Calculations with optPBE-vdW in VASP were used to find at which pressure the lattice parameter c of C11F7 (C2/m) came to 12.7528 Å, within 0.0500 Å. No runs were possible at settings other than 0, 2, 4 and 8 GPa.

At 0 GPa, the first result was 13.1795 Å. The last value was too high. The next setting, 2 GPa, was taken from the side indicated by the fact that pressure usually shortens the lattice parameters, and the run gave 12.7716 Å. This met the target within the tolerance. In all, two runs were made.